## A search over the shear strain between [001] and [110] for a chosen band gap of CdS (zinc blende)

The question here is which shear strain between [001] and [110] brings the band gap of CdS (zinc blende) to 0.91 eV within 0.01 eV, and we address it with PBEsol in VASP 6.6.1. Only the settings 0, +1.5, +3 and +4.5 % were available for the calculations, and any answer must be drawn from them.

A first calculation at 0 % gives 1.01 eV.
With the first run at a limit of the range and its value too high, the search could move in one direction only. It turned next to +1.5 %, and the result was 0.98 eV.
From the last two runs, a linear estimate puts the target at roughly +5.0 %. At +4.5 %, the closest setting available, the result is 0.91 eV.
This lies within the tolerance, so the search ends here.